This protocol describes a search through 10 films that contain selenium for a minimum direct gap of 1.15 eV, within 0.03 eV. The candidates are calculated one by one with GPAW 26.7.0 at the PBEsol level.

The following table gives, for each candidate, the mean nearest-neighbour distance as found in earlier calculations.

| candidate | crystal structure | film | mean nearest-neighbour distance (Å) |
|---|---|---|---|
| AlTlSeS(11-20) | R3m | 7.3 Å | 2.52 |
| GaAgSeS(010) | Cc | 8.2 Å | 2.37 |
| BaTiSe3(11-20) | P3m1 | 9.0 Å | 2.57 |
| BaSeS3(001) | P2_1/m | 13.6 Å | 2.40 |
| InCuSeS(11-20) | P3m1 | 4.0 Å | 2.32 |
| Zn2BeSeS2(010) | Imm2 | 5.6 Å | 2.18 |
| Cd3TeSeS(11-20) | P3m1 | 6.5 Å | 2.56 |
| Zn3TeSeS(100) | Imm2 | 8.1 Å | 2.38 |
| GeSnSeS(110) | Pmc2_1 | 8.8 Å | 2.49 |
| Ge2SnTe2Se(11-20) | P3m1 | 8.3 Å | 2.71 |

Among films that contain selenium, a larger mean nearest-neighbour distance mostly goes with a smaller minimum direct gap, as earlier results show. We use this to choose which candidate to calculate.

Run 1: Zn2BeSeS2(010), which gives 2.50 eV. The value exceeds the target. A candidate with a larger mean nearest-neighbour distance is BaTiSe3(11-20) (2.57 Å), and its result is 0.91 eV. From a linear estimate through the two most recent results, the target should lie at a mean nearest-neighbour distance of about 2.51 Å. The next candidate is AlTlSeS(11-20), with 2.52 Å, and it gives 1.17 eV. Hence this crystal is the one we set out to find, and the search ends.